Which strain along [001] under uniaxial stress brings the uniaxial stress of MnCrO4 (P2_1/m) to -0.85 GPa, within 0.20 GPa? The answer is sought with PBEsol in VASP. Calculations are available only at the following settings: -1.6, -0.8, +0.8 and +1.6 %.

At +1.6 %, the result is 1.98 GPa. The value so far is too high. Since more stretching needs more tensile stress, the next run moves to -0.8 %, which gives -0.82 GPa. This lies within the tolerance of the target, so the search ends after two runs.